Question: at which strain along [001] under uniaxial stress does the minimum direct gap of BeSiN2 (I-42d) reach 5.45 eV, within 0.03 eV? Calculations with PBE0@PBE in GPAW 26.7.0 answer it. The crystal structures were relaxed beforehand with PBE. The accessible settings are limited to -1.2, 0, +1.2 and +2.4 %.

First run: 0 %, giving 5.50 eV. The result exceeds the target. A second run, at -1.2 %, shows the direction and gives 5.36 eV. The target 5.45 eV lies between the results of the neighbouring settings -1.2 % and 0 %, yet both miss the tolerance. Closest: 0 %, giving 5.50 eV. Linear interpolation puts the target at about -0.4 %.